Adjustment of biaxial strain in the (0001) plane to set the Fermi velocity of Co2Pd (CdI2 type)

Calculations with LDA in VASP were used to find the biaxial strain in the (0001) plane giving Co2Pd (CdI2 type) a Fermi velocity of 3.784 ×10⁵ m/s, within 0.010 ×10⁵ m/s. Only the settings -1.5, -0.75, 0, +0.75 and +1.5 % were available for the runs.

The run at 0 % came first and gave 3.693 ×10⁵ m/s. The result fell short of the target, but a single run gave no direction. A second run at −0.75 % gave 3.739 ×10⁵ m/s. The last two runs, joined by a straight line, met the target near −1.48 %. The next run used −1.5 %, as near as was available, and gave 3.789 ×10⁵ m/s. With this the target was reached within the tolerance. The search took three runs in total.

The runs were made in the following order.

\begin{tabular}{lr}
\hline
strain (\%) & mean Fermi velocity (×10⁵ m/s) \\
\hline
0 & 3.693 \\
-0.75 & 3.739 \\
-1.5 & 3.789 \\
\hline
\end{tabular}